To find the strain along [100] under uniaxial stress at which the uniaxial stress of TaVO5 (P2_1/m) comes to 1.027 GPa (within 0.300 GPa), I did a series of PBEsol calculations with VASP. The setup allows runs at -1, -0.5, +0.5 and +1 %, but not at any other setting.

The run at -0.5 % came first, with -1.057 GPa.

With the current value too low, and given that more stretching needs more tensile stress, the sensible next step was +1 %. It produced 1.822 GPa.

Going by a straight line through the last two points, about +0.59 % should hit the target. The nearest setting, +0.5 %, gave 0.965 GPa.

That was close enough, so the search ended after three runs.

I have put every run mentioned above into the table below, listed in the order they were carried out.

\begin{tabular}{lr}
\hline
strain (\%) & uniaxial stress (GPa) \\
\hline
-0.5 & -1.057 \\
1 & 1.822 \\
0.5 & 0.965 \\
\hline
\end{tabular}